This record covers a search among 9 films with (010) faces that contain platinum for a surface energy of 1.87 J/m² within 0.02 J/m². The surface energy of each candidate was calculated individually, using EAM in LAMMPS 22 Jul 2025.

The mean nearest-neighbour distance of each candidate was already known from earlier calculations and is listed below.

```
candidate        crystal structure   film  mean nearest-neighbour distance (Å)
CoNiPt(010)                   Imm2  8.9 Å                                2.521
Cu3AgPt2(010)                 Amm2  3.7 Å                                2.595
TiAl2CoPt2(010)               Amm2  5.8 Å                                2.652
Fe3CoNiPt(010)                Amm2  3.7 Å                                2.500
AgAuPt2(010)                  C2/m  4.2 Å                                2.633
FeCo2Pt(010)                  C2/m  7.7 Å                                2.487
Pt2Mo(010)                    Immm  9.8 Å                                2.714
CoCu5Pt(010)                    Cm  3.9 Å                                2.492
CoNi2Pt2(010)                 Imm2  7.2 Å                                2.512
```

Earlier results for films with (010) faces that contain platinum showed that those with a larger mean nearest-neighbour distance mostly had a lower surface energy. This trend was used to choose the next candidate.

The search started with CoNi2Pt2(010), which gave 2.36 J/m².

Since the value exceeded the target, TiAl2CoPt2(010) was chosen for its larger mean nearest-neighbour distance of 2.652 Å. The result was 1.67 J/m².

A straight line through the last two results put the target at a mean nearest-neighbour distance of about 2.611 Å. Of the remaining candidates, Cu3AgPt2(010) came nearest (2.595 Å) and gave 1.95 J/m².

Drawing a straight line through the last two points gave a mean nearest-neighbour distance of about 2.611 Å. AgAuPt2(010), with 2.633 Å, was nearest among those left and yielded 1.87 J/m².

This crystal matched the requirement, and the search ended after four runs.